AlBPN (P-6m2): the biaxial strain in the (0001) plane that gives a chosen band gap

At which biaxial strain in the (0001) plane does the band gap of AlBPN (P-6m2) reach 0.380 eV, within 0.004 eV? Calculations with LAK in VASP answer this. Before these calculations, the structures were relaxed with PBE+D3(BJ). Calculations can be done at -2, -1, 0, +1 and +2 % and at no other setting.

Starting at 0 %, the result is 0.403 eV. With the value too high and the direction unknown after one run, the next run is at +1 %. It yields 0.423 eV. By a linear estimate from the last two runs, the target lies at about -1.2 %. The next run is at -1 %, the nearest available setting, and gives 0.377 eV. The result lies close enough to 0.380 eV, so the search stops after three runs.

Every run described above is included in the table below, which keeps the order in which the runs were made.

| strain (%) | band gap (eV) |
|---|---|
| 0 | 0.403 |
| 1 | 0.423 |
| -1 | 0.377 |